Objective: find the pressure at which the density of Ti2TeSe2S (P3m1) reaches 5.56 g/cm³, within 0.04 g/cm³. Method: PBE+D3(BJ) calculations in VASP. Runs are available only at the following settings: 0, 2, 4 and 8 GPa.

Starting at 0 GPa, the calculation gives 5.33 g/cm³.

Status: too low. Because pressure raises the density, the search moves to 4 GPa, which yields 5.76 g/cm³.

By a linear estimate, the target lies at about 2.1 GPa. Running at the nearest available setting, 2 GPa, gives 5.57 g/cm³.

This satisfies the tolerance, so no further runs are needed. Total: three runs.